## Finding the biaxial strain in the (100) plane at which ZrHf2TiN4 (C2/m) reaches a target mean nearest-neighbour distance

At which biaxial strain in the (100) plane does the mean nearest-neighbour distance of ZrHf2TiN4 (C2/m) come to 2.1957 Å, within 0.0020 Å? This was determined from r2SCAN calculations in VASP. Only the settings -3, -1.5, 0, +1.5 and +3 % are accessible in the present set of runs.

Our initial setting of 0 % gives 2.2044 Å. At this stage the result was too high. It is known that stretching a crystal usually moves its atoms apart, so −1.5 % was chosen next, giving 2.1956 Å.

No further settings were tried, as this value falls within the tolerance. The search thus required two runs. Between the runs, interpolation places 2.1957 Å at about −1.48 %.